### Minimum optical phonon frequency of MgZnO2 (P-6m2) as a function of strain along [0001] under uniaxial stress

The strain along [0001] under uniaxial stress at which MgZnO2 (P-6m2) attains a minimum optical phonon frequency of 165.93 cm⁻¹, within 2.00 cm⁻¹, is sought through calculations with PBEsol in Quantum ESPRESSO 7.5. Values exist only at -0.8, 0, +0.8 and +1.6 %, with no intermediate settings.

A first calculation at 0 % yields 196.43 cm⁻¹.

To learn which way lowers the value, which is too high, a second run at -0.8 % follows, with 197.21 cm⁻¹.

Reversing direction, the next run at +0.8 % yields 191.67 cm⁻¹.

The last step went the right way but not far enough, so +1.6 % is next, giving 166.05 cm⁻¹.

This meets the target within the tolerance and concludes the search.

The table below gives every run in sequence.

| strain (%) | min. optical phonon at Γ (cm⁻¹) |
|---|---|
| 0 | 196.43 |
| -0.8 | 197.21 |
| 0.8 | 191.67 |
| 1.6 | 166.05 |